Goal: find the pressure at which the band gap of KMgF3 (cubic perovskite) reaches 7.468 eV, within 0.060 eV. We run PW91 calculations in FLEUR. We take structures that were relaxed beforehand with PBEsol, not with the method of these calculations. The setup allows runs at 0, 3, 6 and 9 GPa and at no other settings.

At 3 GPa the calculation returns 7.644 eV. That is too high, and one run does not show which way to go. A second run at 9 GPa gives 8.132 eV. A straight line through the last two runs reaches the target at about 0.8 GPa. The nearest available setting is 0 GPa, and it gives 7.361 eV. The target of 7.468 eV lies between the results for 0 GPa and 3 GPa, which are neighbouring settings, but neither result falls within the tolerance. The closest is 0 GPa, with 7.361 eV. A straight line between the two results reaches the target at about 1.1 GPa. The search ends without a match.